### Searching crystals with the rock-salt structure for a target Debye temperature

Which of these 12 crystals with the rock-salt structure has a Debye temperature of 375 K, give or take 20 K? We go through them one by one, computing the Debye temperature with optB88-vdW in CP2K.

Each candidate's mean nearest-neighbour distance is already known from earlier calculations, and the table below lists them:

| candidate | mean nearest-neighbour distance (Å) |
|---|---|
| TiN | 2.125 |
| NbN | 2.222 |
| ZrN | 2.307 |
| YS | 2.756 |
| TaP | 2.536 |
| PbSe | 3.141 |
| HfN | 2.263 |
| NbC | 2.254 |
| TaSi | 2.580 |
| LaS | 2.949 |
| HfC | 2.321 |
| InN | 2.368 |

Among earlier results for crystals with the rock-salt structure, those with a larger mean nearest-neighbour distance mostly have a lower Debye temperature, so that is what guides the choice here.

1. We start with LaS, and its Debye temperature comes out as 291 K.
2. Since that is too low, TaSi, with a smaller mean nearest-neighbour distance of 2.580 Å, is next. Result: 346 K.
3. Following a straight line through the last two results lands at a mean nearest-neighbour distance near 2.385 Å. InN, at 2.368 Å, is the nearest remaining match, and it gives 480 K.
4. A straight line through the last two results puts the target at a mean nearest-neighbour distance of about 2.534 Å. Among the candidates left, TaP comes nearest with 2.536 Å, and it gives 362 K.

This is the one we wanted, and the search ends after four runs.